At which biaxial strain in the (001) plane does the electronic permittivity of SiC3 (P-4m2) attain 7.238, within a tolerance of 0.005? This question is addressed by PBEsol calculations in VASP 6.6.1. The set of settings at which runs were possible comprises -2, -1, 0, +1 and +2 % and no others.

A first calculation is made at +2 %, giving 7.223. A result that is too low at the outermost setting leaves only one direction open. The subsequent run therefore used 0 %, for which the value was 7.241. With this result inside the tolerance, the search is complete after two runs in total. The interpolated setting for exactly 7.238 is approximately +0.33 %.